Which of 11 crystals that contain scandium has a band gap of 1.196 eV, within 0.100 eV? We calculated the band gap with revPBE in GPAW, one candidate at a time. The structures used here had been relaxed with PBE. The table gives the mean atomic mass, known beforehand for all candidates.

\begin{tabular}{lr}
\hline
candidate & mean atomic mass (u) \\
\hline
ScInBiN (P3m1) & 95.69 \\
ScGeSbTe4 (I-4m2) & 107.11 \\
Sc2Si2O7 (C2/m) & 23.46 \\
LaY2ScO6 (P3m1) & 45.77 \\
Ba2ScTaO6 (P4/mmm) & 59.66 \\
YSc4Al2N7 (C2/m) & 30.05 \\
Sc2Al3BN6 (Cm) & 22.14 \\
Sc2InN3 (C2/m) & 41.13 \\
ScAlInN3 (P3m1) & 38.13 \\
Sc2AlInO6 (R3) & 32.77 \\
ScAlIn2N4 (Cmmm) & 44.70 \\
\hline
\end{tabular}

We guided the choice by a trend seen in earlier results for crystals that contain scandium. Those with a higher mean atomic mass mostly show a smaller band gap.

We began with ScInBiN, which gives 0.000 eV.

The value is too low. The next candidate, Ba2ScTaO6, has a lower mean atomic mass of 59.66 u and gives 1.143 eV.

This crystal meets the target of 1.196 eV, and the search ends.